# Finding the biaxial strain in the (100) plane that gives Si5Ge3C4 (Pm) the wanted in-plane stress

The question addressed here is at which biaxial strain in the (100) plane the in-plane stress of Si5Ge3C4 (Pm) reaches 3.5 GPa, within 0.4 GPa, and calculations with VASP 6.6.1 at the r2SCAN level are used to answer it. It should be kept in mind that the available settings are limited to -2.4, -1.2, +1.2 and +2.4 %.

The search begins at -1.2 %, where the result is -2.7 GPa. The result so far was too low, and since more stretching needs more tensile stress, the next run used +1.2 %, which gave 2.4 GPa.

The previous step fell short, though in the correct direction, and a run at +2.4 % beyond it gives 4.4 GPa. The search ended without a suitable setting. The target of 3.5 GPa lies between the results for +1.2 % and +2.4 %, which are neighbours among the available settings, but neither falls within the tolerance. The closer of the two is +2.4 %, with 4.4 GPa, and a straight line between the two results reaches the target at about +1.9 %.